### Candidates from crystals that contain oxygen with a prescribed minimum direct gap

This section describes a search among 8 crystals that contain oxygen for a minimum direct gap of 3.8 eV (tolerance 0.1 eV). Candidates were calculated sequentially with mBJ in VASP. The structures employed here were taken from earlier relaxations performed with r2SCAN.

The following table gives the known mean atomic mass for every candidate.

| candidate | structure | mean atomic mass (u) |
|---|---|---|
| ScVO4 | I4_1/a | 26.6 |
| LiSiBO4 | I-4 | 15.7 |
| Si2GeSnO8 | Imm2 | 31.3 |
| Y2Si2O7 | Fd-3m | 31.5 |
| LaAgPbTeO6 | F-43m | 67.8 |
| TaPb2BiO6 | C2/m | 90.0 |
| GeSe2O6 | P2_1/c | 36.3 |
| Ba3Ti2SnO9 | P4/mmm | 51.4 |

For crystals that contain oxygen, earlier calculations indicate that the minimum direct gap is mostly smaller where the mean atomic mass is higher. This relation informed the order in which candidates were examined. The first calculation, for LaAgPbTeO6, yields a minimum direct gap of 0.2 eV. The value lies below the target. The next candidate, GeSe2O6, has a lower mean atomic mass of 36.3 u and yields 5.7 eV. From the last two results, a linear estimate gives a mean atomic mass of approximately 47.2 u. Among the candidates not yet calculated, Ba3Ti2SnO9 (51.4 u) is nearest, and its value is 2.9 eV. Although the rule guiding the search, combined with the results of three runs, indicates that the desired crystal should have a mean atomic mass of between 36.3 u and 51.4 u, none of the candidates still to be tried lies in that range, and the search therefore ends here. The value closest to the target of 3.8 eV was 2.9 eV, for Ba3Ti2SnO9.